Screening crystals that contain oxygen for a target Debye temperature

One of 11 crystals that contain oxygen is wanted whose Debye temperature is 428 K within 10 K. The Debye temperature comes from MACE-MPA-0+D3(BJ) runs in MACE 0.3.16, one crystal per run. The volume per atom of each candidate is known from earlier calculations:

| candidate | volume per atom (Å³) |
|---|---|
| In2SiGeO7 (Cm) | 12.710 |
| Sc2HfSiO7 (Cm) | 13.085 |
| Zn5Hg3O8 (Pm) | 14.067 |
| AlInCdO4 (R3m) | 12.434 |
| ZrGeO4 (Pmn2_1) | 11.325 |
| TiGeN2O (Cc) | 15.137 |
| Y4Cu4SeS3O4 (I4mm) | 15.117 |
| ScInO3 (R3c) | 12.395 |
| MgSiP2O8 (Amm2) | 10.225 |
| SiGeO4 (I-4) | 15.415 |
| Sr2SnPbO6 (Fm-3m) | 14.574 |

Among crystals that contain oxygen, a larger volume per atom has mostly gone with a lower Debye temperature in earlier results, and the search uses this.

The calculation for TiGeN2O, the first candidate, yields 390 K. The value falls short of the target, so the next candidate has a smaller volume per atom. Sr2SnPbO6, at 14.574 Å³, gives 429 K. This crystal is the one sought, and the search ends here.